To find the share of Co replaced by Al at which CoCu (R-3m) has a density of states near the Fermi level of 0.97 states/eV per atom (within 0.01 states/eV per atom), I ran PBEsol calculations in GPAW 26.7.0. We can run the calculations at 0, 6.25, 12.5 and 25 % and at no other setting.

I started at 6.25 %, which gives 0.94 states/eV per atom.

The result lies below the target, so a second point is needed to find the direction. At 0 % the value is 0.97 states/eV per atom.

That result is within the tolerance of the target, which ends the search.